Our task is to find, among 13 crystals that contain chromium, a crystal with a formation energy of -1.050 eV/atom, within 0.050 eV/atom. Each candidate gets its own PBEsol calculation in VASP.

Earlier calculations tell us the mean nearest-neighbour distance of all the candidates. Let us write them down.

```json
[
  {"candidate": "Cr2WB3", "structure": "Cmcm", "mean nearest-neighbour distance (Å)": 1.984},
  {"candidate": "HfTiCr2N4", "structure": "P2/m", "mean nearest-neighbour distance (Å)": 2.084},
  {"candidate": "TiCr2MoC2", "structure": "P4mm", "mean nearest-neighbour distance (Å)": 1.972},
  {"candidate": "Nb4CrN5", "structure": "P-6m2", "mean nearest-neighbour distance (Å)": 2.167},
  {"candidate": "ZrCrMo2", "structure": "P2/m", "mean nearest-neighbour distance (Å)": 2.655},
  {"candidate": "TiCr2", "structure": "cubic Laves", "mean nearest-neighbour distance (Å)": 2.533},
  {"candidate": "CrFe2B3", "structure": "Amm2", "mean nearest-neighbour distance (Å)": 1.957},
  {"candidate": "CrSO6", "structure": "P4mm", "mean nearest-neighbour distance (Å)": 1.552},
  {"candidate": "TaCrN2", "structure": "P4/mmm", "mean nearest-neighbour distance (Å)": 2.109},
  {"candidate": "V2CrFe", "structure": "P4/mmm", "mean nearest-neighbour distance (Å)": 2.464},
  {"candidate": "CrFeSe2", "structure": "P-3m1", "mean nearest-neighbour distance (Å)": 2.524},
  {"candidate": "CrNiO4", "structure": "Cmcm", "mean nearest-neighbour distance (Å)": 1.703},
  {"candidate": "TiCr2WC2", "structure": "P4mm", "mean nearest-neighbour distance (Å)": 1.980}
]
```

Here the mean nearest-neighbour distance helps us. For crystals that contain chromium, earlier results show that a larger mean nearest-neighbour distance mostly means a higher formation energy, so we pick candidates accordingly. The first candidate is TiCr2MoC2, which gives -0.349 eV/atom. That lands too high. We choose CrSO6, which has a smaller mean nearest-neighbour distance of 1.552 Å, and get -1.058 eV/atom. So this is the crystal we are looking for, and we stop after two runs.